### Searching crystals that contain phosphorus for a target formation energy

We search 14 crystals that contain phosphorus for one with a formation energy of -0.516 eV/atom, within 0.030 eV/atom, and calculate each candidate in turn with LDA in CP2K 2026.2. Below, each candidate comes with its known mean atomic mass.

```
candidate,structure,mean atomic mass (u)
Ni2AsP,P-6m2,55.82
B4PN3,P-43m,14.53
Ga5AsP3N,R3m,53.05
InB7PN7,Imm2,19.97
Ga2Sb2As3P,R3m,79.84
Al4SbAs2P,P3m1,51.31
Ga2CuPS2,I-4m2,49.68
AlGa2InSb3P,P1,84.69
GaBSbP,P3m1,58.32
CsKCa2P2,Pmmm,52.35
Ga2In2As3P,R3m,78.10
Sc2Al2GaP5,Imm2,36.85
CuPSe,Pnma,57.83
GaIn4P5,Imm2,68.39
```

The choice of candidates follows earlier results for crystals that contain phosphorus, in which those with a higher mean atomic mass mostly show a higher formation energy.

1. We begin with Ga5AsP3N and obtain a formation energy of -0.311 eV/atom.
2. This is too high, so we move to a crystal with a lower mean atomic mass: Sc2Al2GaP5, with 36.85 u. It gives -0.683 eV/atom.
3. From the last two points, a straight line gave about 44.12 u for the mean atomic mass at the target. Ga2CuPS2, with 49.68 u, was nearest among those left and gave -0.616 eV/atom.
4. Since the value is too low, we try CsKCa2P2, which has a higher mean atomic mass (52.35 u). It gives -0.609 eV/atom.

This search finds no match. Going by the results and the rule that guides the search, the wanted mean atomic mass lies between 52.35 u and 53.05 u. None of the candidates we have not yet tried fall in that window. The best result remains CsKCa2P2's, at -0.609 eV/atom.